Goal: a volume per atom of 15.181 Å³ for NbPb2BiO6 (P4/mmm), within 0.030 Å³, by adjusting the pressure. All runs use r2SCAN in the unnamed code. Calculations can be run at 0, 2, 4 and 6 GPa, but not at values in between or beyond these.

My first run is at 2 GPa and gives 14.961 Å³. The value so far is too low. Since pressure lowers the volume per atom, I moved to 0 GPa, which gave 15.192 Å³.

This result is close enough to the target of 15.181 Å³, and I end the search after two runs. Between the runs, the value would pass exactly 15.181 Å³ near 0.10 GPa.